Adjusting biaxial strain in the (10-10) plane to reach a target strain normal to the plane for SiO2 (P6_3/mmc)

Which biaxial strain in the (10-10) plane gives SiO2 (P6_3/mmc) a strain normal to the plane of -1.71 %, within 0.20 %? Each run is a non-SCC DFTB calculation in DFTB+. The available settings are -1.6, -0.8, +0.8 and +1.6 %, and no runs can be made at other values.

First run at -1.6 %: 1.65 %. So far the result is too high. Because a crystal that is stretched in a plane usually gets thinner across it, the search moves to -0.8 %. The result there is 0.82 %.

The last two points put the target near +1.64 % on a straight line. Run at +1.6 %, the nearest available, gives -1.58 %. This is within the tolerance, so the search ends.